Using SevenNet with SevenNet-0, we screen 13 crystals of two elements one by one for a mean nearest-neighbour distance of 2.4199 Å within 0.0400 Å.

Known values of mean atomic mass for all candidates are given below.

```
candidate	structure	mean atomic mass (u)
LuB2	P6/mmm	65.53
SnO2	P4_2/mnm	50.24
MgAu3	Cu3Au type	153.80
CoSi	CsCl type	43.51
SiO2	Pna2_1	20.03
TiO2	Fd-3m	26.62
IrSb3	Im-3	139.38
Re7W	Pmmm	185.91
SnO2	P3_121	50.24
RuSi	CsCl type	64.58
CaZn5	P6/mmm	61.16
SiGe	P-3m1	50.36
Al2O3	Pbcn	20.39
```

Guided by earlier results, in which crystals of two elements with a higher mean atomic mass mostly show a larger mean nearest-neighbour distance, the search proceeds accordingly.

The calculation begins with Al2O3 and yields 1.8789 Å. Since the value lies below the target, we turn to RuSi, whose mean atomic mass is higher at 64.58 u. It gives 2.5461 Å. Joining the last two results by a straight line gives a mean atomic mass of about 56.22 u for the target. CaZn5, with 61.16 u, is nearest and gives 2.7215 Å. The step to CaZn5 went the wrong way, showing that the mean atomic mass is not all that counts. We continue. To lower the result, the next candidate has a lower mean atomic mass: CoSi at 43.51 u, yielding 2.4102 Å. With this result, the crystal matching 2.4199 Å is found.